The question is at which strain along [0001] under uniaxial stress the density of Hg (P6/mmm) reaches 12.18 g/cm³, within 0.01 g/cm³. I answered it with PET-MAD-S 1.6 calculations in UPET. Keep in mind that I can only compute at -1.6, -0.8, 0, +0.8 and +1.6 %.

My first run was at 0 %, which gives 12.25 g/cm³.

The result so far is too high, and stretching a crystal usually lowers its density. That points to +0.8 %, and the run there gave 12.21 g/cm³.

The straight line through the last two results hits the target around +1.40 %. The closest setting is +1.6 %, and that gives 12.18 g/cm³.

Since this is within the tolerance, I ended the search here.